Searching crystals of space group C222 that contain oxygen for a given band gap

Among 10 crystals of space group C222 that contain oxygen, we look for one with a band gap of 8.8 eV ± 0.1 eV. Candidates are calculated one by one with G0W0@PBE in VASP. Relaxation of the structures was done first, with PBE. Each candidate's mean atomic mass, known in advance, is given below.

| candidate | mean atomic mass (u) |
|---|---|
| Ti2GeO6 | 29 |
| TiSi2O6 | 22 |
| Ti2SnO6 | 34 |
| ZrHfTi2O8 | 41 |
| Si2CO6 | 18 |
| TiC2O6 | 19 |
| ZrSi3O8 | 25 |
| Ti2CO6 | 23 |
| ZrGe3O8 | 36 |
| ZrTi3O8 | 30 |

The choice uses a trend from earlier results for crystals of space group C222 that contain oxygen: where the mean atomic mass is higher, the band gap is mostly smaller.

The first candidate is Ti2CO6. Its band gap comes out as 5.4 eV.

The result is below the target. A lower mean atomic mass is needed, so Si2CO6 (18 u) comes next and gives 8.8 eV.

This matches the target of 8.8 eV, so this crystal is the one sought. The search ends after two runs.